Goal: a density of 5.83 g/cm³ for KLaZrNbO6 (F-43m), within 0.01 g/cm³, by tuning the pressure. Calculations: PBEsol in Quantum ESPRESSO. The settings open to me are 0, 2.5, 5 and 10 GPa, and nothing else.

I started at 0 GPa and got 5.68 g/cm³. So far the result is too low. I know that pressure raises the density, so the next setting to try was 2.5 GPa. It gave 5.75 g/cm³. By a straight line through the last two results, the target lies at about 5.4 GPa. I ran the nearest setting, 5 GPa, and got 5.83 g/cm³. That matches 5.83 g/cm³ within tolerance. Done.

Here are all the runs described above, in the order I made them.

```
pressure (GPa)  density (g/cm³)
0                          5.68
2.5                        5.75
5                          5.83
```